The task is to find the pressure at which GaInO3 (I4/mcm) has a change in volume per atom of -2.0 %, within 0.2 %. Calculations with SevenNet-l3i5 in SevenNet 0.13.0 provide the answer. For this task, you pick your runs from 3, 6, 9 and 12 GPa and from nothing else.

At 12 GPa, the first calculation yields -7.1 %. The first value is too low, and the setting behind it already lies at the edge of the range. The remaining candidates all lie on one side, and 9 GPa comes next. It yields -5.7 %. A linear estimate from the last two runs points to about 1.1 GPa. You take the closest setting, 3 GPa, and get -2.1 %. The value is within the tolerance, and the search ends after three runs.